Finding the share of Si replaced by Ge that gives WSi2 (I4/mmm) the wanted density of states near the Fermi level

Question: at which share of Si replaced by Ge does WSi2 (I4/mmm) reach a density of states near the Fermi level of 0.149 states/eV per atom, to within 0.004 states/eV per atom? The answer comes from HSE06 calculations run in the unnamed plane-wave code. We only have calculations at 0, 12.5, 62.5, 87.5 and 100 %, so those are the settings to choose from.

A first calculation at 87.5 % comes out at 0.135 states/eV per atom. Too low so far. To see which way the value moves, we add a run at 12.5 %, which gives 0.071 states/eV per atom.

The direction was wrong. Going the other way, the next run at 100 % gives 0.147 states/eV per atom. That result is within the tolerance, which ends the search.

The table below lists every run from the text above, from first to last.

| share replaced (%) | DOS within 0.4 eV of the Fermi level (states/eV per atom) |
|---|---|
| 87.5 | 0.135 |
| 12.5 | 0.071 |
| 100 | 0.147 |